We sought the strain along [0001] under uniaxial stress at which the minimum direct gap of AlGaIn2N4 (P3m1) reaches 0.331 eV, within 0.020 eV. The minimum direct gap was calculated with PBEsol in VASP. Only -2.4, -1.2, 0, +1.2 and +2.4 % are available as settings for the runs.

At +2.4 %, the result is 0.231 eV. The result of the first run was too low. That run used a setting at the end of the range, so only one side was left to search. With +1.2 %, the value was 0.325 eV. The target is reached at +1.2 %, with 0.325 eV. In total we made two runs.